We want to find the biaxial strain in the (0001) plane at which TaSiC2 (P3m1) has a density of 7.934 g/cm³, give or take 0.009 g/cm³. To do so, we run calculations with PET-OMat-S in UPET. The calculations can only be carried out at a fixed set of settings, namely -1.5, -1, -0.5 and 0 %.

A first calculation at 0 % yields 7.820 g/cm³.

It is known that stretching a crystal usually lowers its density. Because the result obtained so far is too low, the next run uses -0.5 %, and it yields 7.876 g/cm³.

Drawing a straight line through the two most recent results points to about -1.02 %. We take the closest setting, -1 %, and get 7.935 g/cm³.

The target of 7.934 g/cm³ has now been reached closely enough, and the search finishes after three runs.